### Finding the share of As replaced by P that gives GaAlAs2 (P-4m2) a chosen transverse speed of sound

Using GFN1-xTB in tblite 0.8.0, we look for the share of As replaced by P that brings the transverse speed of sound of GaAlAs2 (P-4m2) to 2.8 km/s, with a tolerance of 0.1 km/s. The available settings are limited to 0, 25, 50 and 75 %.

Starting at 0 %, the result is 2.5 km/s. The value from the first run, made at one end of the range of settings, is too low. The remaining candidates all lie on one side of it. Taking 50 % next, we get 3.0 km/s. The last two runs, joined by a straight line, put the target at roughly 30 %. At 25 %, the closest setting to that, the result is 2.8 km/s. This is close enough to the target, and no further runs are needed.